# Finding the biaxial strain in the (100) plane at which Y2Bi2Te3Se3 (Cm) reaches a target density

Calculations with r2SCAN+D3(BJ) in VASP are used to determine the biaxial strain in the (100) plane at which the density of Y2Bi2Te3Se3 (Cm) equals 6.82 g/cm³, within a tolerance of 0.02 g/cm³. The setup permits calculations at -4.5, -3, -1.5 and 0 %, and no other values can be chosen.

Starting at 0 %, the value comes out as 6.44 g/cm³.

Because the current value is too low and stretching a crystal usually lowers its density, the setting is moved accordingly. The run at -1.5 % gives 6.56 g/cm³.

From the last two runs, a linear estimate gives about -4.8 %. The next run is made at -4.5 %, the setting closest to it, with the result 6.83 g/cm³.

With this value the target of 6.82 g/cm³ is met within the tolerance, and the search is finished.